## BaSnS2 (P2_1/c): solving for the strain along [010] under uniaxial stress at a wanted density

Question: at what strain along [010] under uniaxial stress does the density of BaSnS2 (P2_1/c) reach 4.78 g/cm³, within 0.01 g/cm³? I answered this with PBEsol calculations in VASP. Only -1, 0, +1 and +2 % can be run, and nothing in between.

The initial calculation at +2 % gives 4.68 g/cm³.

The last value is too low, and stretching a crystal usually lowers its density. The next setting is therefore +1 %, with a result of 4.71 g/cm³.

From a linear estimate the target lies at about −1.3 %, so next is −1 %, the closest available. It gives 4.78 g/cm³.

That is close enough to 4.78 g/cm³ to be within the tolerance, so no further runs are needed.

The table below lists every run from this procedure in the order it was carried out.

| strain (%) | density (g/cm³) |
|---|---|
| 2 | 4.68 |
| 1 | 4.71 |
| −1 | 4.78 |